Among 10 films with (110) faces, we searched for one with an ionisation energy of 5.548 eV, within 0.030 eV, calculating the ionisation energy with PBEsol in GPAW for one candidate at a time. The following table lists the candidates together with their band gap, taken from earlier calculations.

```
candidate      crystal structure    film  band gap (eV)
Pb3Te2Se(110)             I4/mmm   9.5 Å           0.61
AlAs(110)            zinc blende  16.1 Å           0.91
GaP(110)             zinc blende   7.8 Å           1.16
In2TeS(110)               Pmn2_1   7.8 Å           0.76
MgCdTe2(110)               I-42d  11.4 Å           1.88
TlCuSe2(110)               I-42d   6.2 Å           0.26
Na2PtH6(110)               Fm-3m   5.1 Å           4.02
NaAgO(110)          half-Heusler   3.9 Å           0.77
ZnTe(110)            zinc blende  15.0 Å           1.61
ZnSnSb2(110)               I-42d   4.4 Å           0.48
```

The selection relied on a trend observed earlier for films with (110) faces: where the band gap was larger, the ionisation energy was mostly higher as well.

For ZnSnSb2(110), calculated first, the ionisation energy came out as 4.816 eV. Since the value fell short of the target, the next candidate was chosen with a larger band gap. The calculation for MgCdTe2(110) (1.88 eV) yielded 5.567 eV. This value fell within the tolerance, so the crystal was accepted and the search was concluded.